We looked for the biaxial strain in the (11-20) plane that brings the band gap of Al2Ga3InN6 (R3) to 2.125 eV, with a tolerance of 0.007 eV, using PBEsol in VASP 6.6.1. The calculations could be done at -3, -2, -1 and 0 % only.

The run at 0 % comes out at 1.985 eV. The value from the first run, at the extreme setting, was too low. With only one direction left to go, we moved on to -2 %. This run gave 2.083 eV.

From a straight line through the last two runs we expect the target at about -2.9 %. The nearest setting is -3 %, giving 2.121 eV. That is within the tolerance, so the search stops here.